CaMoS2Cl (I-4m2): volume per atom against strain along [100] under uniaxial stress

Calculations with LDA in VASP are used to find a suitable strain along [100] under uniaxial stress for CaMoS2Cl (I-4m2). The target is a volume per atom of 22.47 Å³. The tolerance is 0.03 Å³. Runs are possible only at the following settings: -3, -1.5, 0, +1.5 and +3 %.

A first calculation is made at +3 %. It returns 23.04 Å³. The value so far is too high. Since stretching a crystal usually gives it more volume, the next setting is taken from the side this points to. That setting is +1.5 %. It gives 22.90 Å³. A straight line through the last two runs reaches the target at about -3.1 %. The nearest available setting is -3 %. The run at -3 % gives 22.48 Å³. The result matches the target of 22.47 Å³ within the tolerance. No further runs are needed.